Tuning the volume per atom of MgGe2SnSb4 (Cm) by strain along [010] under uniaxial stress

Task: find the strain along [010] under uniaxial stress at which the volume per atom of MgGe2SnSb4 (Cm) reaches 28.12 Å³, within 0.06 Å³. Calculations with PBE in CP2K answer this. At -3, -1.5, 0, +1.5 and +3 % a run is possible, and at no other setting.

A first calculation at 0 % returns 27.81 Å³.

Because stretching a crystal usually gives it more volume, a value that is too low calls for a move toward +3 %. There the result is 28.31 Å³.

From the last two runs, a linear estimate gives roughly +1.9 %. +1.5 % is the nearest setting on offer, and it yields 28.11 Å³.

Close enough to 28.12 Å³. The search stops after three runs.